This search goes through 12 films that contain tungsten to find a surface energy of 1.11 J/m² within 0.06 J/m². The calculations use MACE-MPA-0 in MACE, one candidate at a time.

The mean nearest-neighbour distance of each candidate is known from earlier calculations. The values are listed below.

| candidate | crystal structure | film | mean nearest-neighbour distance (Å) |
|---|---|---|---|
| NbW(010) | Cmme | 9.2 Å | 2.7454 |
| W3Mo(0001) | R-3m | 5.5 Å | 2.6063 |
| TaWSi2Ge2(100) | C2/m | 4.1 Å | 2.5497 |
| NbWSi4(010) | P2_1/m | 9.1 Å | 2.5630 |
| TaW2CN2(010) | Amm2 | 8.8 Å | 2.1181 |
| WMo2Si6(001) | C222 | 19.7 Å | 2.5381 |
| TaNbW3(110) | I4mm | 9.1 Å | 2.7143 |
| NiW(110) | P4/mmm | 11.3 Å | 2.5897 |
| NbCr2WN2(100) | P4/nmm | 9.0 Å | 2.0367 |
| NiPtW(100) | Imm2 | 5.4 Å | 2.5621 |
| Ir3W(0001) | P6_3/mmc | 8.8 Å | 2.6386 |
| Sr2MgWO6(100) | I4/m | 5.6 Å | 1.9864 |

Earlier results are available for films that contain tungsten. They show that the surface energy mostly rises with the mean nearest-neighbour distance, so a larger mean nearest-neighbour distance points to a higher surface energy. This guides the selection.

Starting with W3Mo(0001), the result is 3.69 J/m².

The result is above the target. A smaller mean nearest-neighbour distance is chosen next: Sr2MgWO6(100), with 1.9864 Å, which gives 1.12 J/m².

This crystal meets the target within the tolerance. The search is complete.